Which of 11 films with (010) faces has a surface energy of 2.117 J/m², within 0.070 J/m²? To answer this, candidates are calculated one after another using LDA in CP2K. Earlier calculations give the following values of mean nearest-neighbour distance for the candidates.

| candidate | crystal structure | film | mean nearest-neighbour distance (Å) |
|---|---|---|---|
| AlIn2SbP2(010) | Imm2 | 10.7 Å | 2.5007 |
| BiSbTe2S(010) | Pm | 10.5 Å | 2.7148 |
| Sc2GeTe3Se(010) | Imm2 | 8.7 Å | 2.6684 |
| Cu2GeSe3(010) | Imm2 | 17.5 Å | 2.3339 |
| GaIn2As3(010) | Imm2 | 12.6 Å | 2.5038 |
| ZrGe(010) | Pnma | 7.9 Å | 2.6003 |
| Al2In2BAs5(010) | Cm | 6.0 Å | 2.3183 |
| Ni2SiGe(010) | P2_1/m | 10.1 Å | 2.2445 |
| ZnCdSe2(010) | Pmc2_1 | 21.6 Å | 2.4660 |
| AlGa2N3(010) | Immm | 8.3 Å | 2.0415 |
| CdSiN2(010) | Pna2_1 | 13.3 Å | 1.8329 |

Earlier results for films with (010) faces show that those with a larger mean nearest-neighbour distance mostly have a lower surface energy, and this guides the choice of candidates. The first candidate is Cu2GeSe3(010), whose surface energy comes out at 0.470 J/m². With the value below the target, a candidate with a smaller mean nearest-neighbour distance is needed, and CdSiN2(010) (1.8329 Å) gives 2.120 J/m². That matches the target of 2.117 J/m² to within tolerance, so this crystal is the one sought, found after two runs.